A crystal with a formation energy of -0.669 eV/atom, to within 0.100 eV/atom, is to be found among 14 crystals of space group R3. Each candidate is calculated in turn with SevenNet-l3i5 in SevenNet.

Values of the volume per atom from earlier calculations are given below for all candidates.

| candidate | volume per atom (Å³) |
|---|---|
| Ir8Si7Ge | 13.659 |
| LiHfTiBiO6 | 12.528 |
| Ga3InO6 | 10.812 |
| Hf3Si3N8 | 11.697 |
| Al3InO6 | 9.735 |
| NaTa2HO6 | 12.767 |
| GaIn5N6 | 15.297 |
| YAlIn2O6 | 12.205 |
| Sc3Al4GaO12 | 9.901 |
| TiAl9Ni2Pt3 | 15.809 |
| Os4Si3Ge | 13.970 |
| AlGa2N3 | 11.355 |
| AlB6Sb7 | 19.974 |
| ScAl3O6 | 9.460 |

A trend known from earlier results for crystals of space group R3 was used: a larger volume per atom mostly goes with a higher formation energy. The calculation for the first candidate, YAlIn2O6, yields -2.350 eV/atom. Since the value is too low, a candidate with a larger volume per atom is chosen. TiAl9Ni2Pt3 (15.809 Å³) gives -0.734 eV/atom. The target of -0.669 eV/atom is matched within the tolerance by this crystal, and the search was closed after two runs.